Which of 10 crystals that contain nitrogen has a mean nearest-neighbour distance of 2.385 Å, within 0.010 Å? The mean nearest-neighbour distance is calculated with PET-OMat-S in UPET 0.3.1, one candidate at a time. Known mean atomic mass for all candidates:

| candidate | mean atomic mass (u) |
|---|---|
| Zr2HfAlN (Cmcm) | 80.4 |
| YScN2 (Imma) | 40.5 |
| ZrRu5N6 (P-3m1) | 56.7 |
| Sc4Al3N7 (C2/m) | 25.6 |
| TiMoN (Imma) | 52.6 |
| Al3GaAsN3 (Amm2) | 33.5 |
| Hf2Ti2NbN5 (I4mm) | 61.6 |
| ZrTi3N4 (Cmmm) | 36.4 |
| TiN (Cm) | 30.9 |
| Sc2GaN3 (Immm) | 33.6 |

Past results for crystals that contain nitrogen: where the mean atomic mass is higher, the mean nearest-neighbour distance is mostly larger too. Choosing candidates on that basis.

Started with Hf2Ti2NbN5. Its mean nearest-neighbour distance comes out at 2.177 Å. Result below target. Next candidate Zr2HfAlN, whose mean atomic mass of 80.4 u is higher. It gives 2.385 Å. This is the crystal sought (target 2.385 Å). Search stopped after two runs.